AlIn2AsP2 (Cm): transverse strain as a function of strain along [010] under uniaxial stress

For AlIn2AsP2 (Cm), the strain along [010] under uniaxial stress was sought at which the transverse strain equalled 0.6 % to within 0.1 %. The transverse strain was calculated with PET-MAD-S 1.6+D3(BJ) using UPET. Only the settings -2, -1, +1 and +2 % were accessible to the calculations.

At +2 %, the initial calculation yielded -0.5 %. The current value was too low, and because a crystal that is stretched in one direction usually shrinks across it, the search turned to the side this implied. At -1 % the result was 0.3 %. A linear estimate put the target at approximately -2.1 %. The closest setting that could be used was -2 %, where the result was 0.6 %. The value was within the tolerance, so the search concluded after three runs.